Target: a volume per atom of 11.128 Å³ for MnCo4Ni3 (P-4m2), within 0.006 Å³. To get there, the strain along [001] under uniaxial stress is changed and each run is calculated in Quantum ESPRESSO 7.5 with PBE. Calculations are limited to -2, -1, 0, +1 and +2 %.

At +1 % the result is 11.163 Å³. Current value too high. As stretching a crystal usually gives it more volume, -1 % is the setting to try now. It gives 11.109 Å³.

Straight-line estimate: -0.3 %. The run at 0 %, nearest to it, yields 11.130 Å³. This meets the target of 11.128 Å³. Search ends.